Which of 8 indium-doped crystals that contain tellurium has a maximum gap near the Fermi level of 0.30 eV within 0.03 eV? Candidates calculated in turn with PBEsol using GPAW.

Distance to the site's neighbours for each candidate, from earlier calculations:

| candidate | crystal structure | defect | mean distance to neighbours (Å) |
|---|---|---|---|
| MgCdTeS | R3m | In-doped, cell of 28 atoms | 2.692 |
| Zn3CdTe2Se2 | Pm | In-doped, cell of 32 atoms | 2.803 |
| GaTe | – | In-doped, sheet, cell of 36 atoms | 2.752 |
| Zn2TeSe | R3m | In-doped, cell of 28 atoms | 2.735 |
| ZnTe | wurtzite | In-doped, cell of 36 atoms | 2.857 |
| MgCdTe2 | R3m | In-doped, −2% biaxial strain in the (0001) plane, cell of 28 atoms | 2.894 |
| GeSb2Te4 | – | In-doped, sheet, cell of 28 atoms | 3.024 |
| ZnCdTe2 | R3m | In-doped, cell of 28 atoms | 2.908 |

For indium-doped crystals that contain tellurium, earlier results give a trend: where the distance to the site's neighbours is larger, the maximum gap near the Fermi level is mostly smaller. The choice of candidates follows this.

Run 1, In-doped ZnTe: maximum gap near the Fermi level 0.99 eV. Too high, so the search moves to a larger distance to the site's neighbours. In-doped GeSb2Te4, with 3.024 Å, gives 0.22 eV. To bring the result up, In-doped ZnCdTe2 is calculated next, with a smaller distance to the site's neighbours of 2.908 Å. It gives 0.51 eV. Result of the search: none. The target was 0.30 eV, and the results together with the guiding rule narrowed the distance to the site's neighbours of the wanted crystal to the range 2.908 Å to 3.024 Å. The untried candidates all lie outside it. Of the three runs made, the one for In-doped GeSb2Te4 came nearest, with 0.22 eV.